For ZrHfSn2Se8 (C2), we want the biaxial strain in the (010) plane at which its volume per atom equals 30.4 Å³ within 0.1 Å³. Runs with PET-MAD-S 1.6+D3(BJ) in UPET settle this. The settings available for the runs were -3, -2, -1 and 0 %, and no others.

Our first run is at 0 %, and it comes out at 31.2 Å³.

The value so far is too high. Since stretching a crystal usually gives it more volume, the next setting should lie on the side that corrects this, so we try -2 %, which gives 30.7 Å³.

A straight line through the last two runs reaches the target at about -3.2 %. The nearest available setting is -3 %, which gives 30.4 Å³.

The result is within the tolerance, so the search is complete after three runs in total.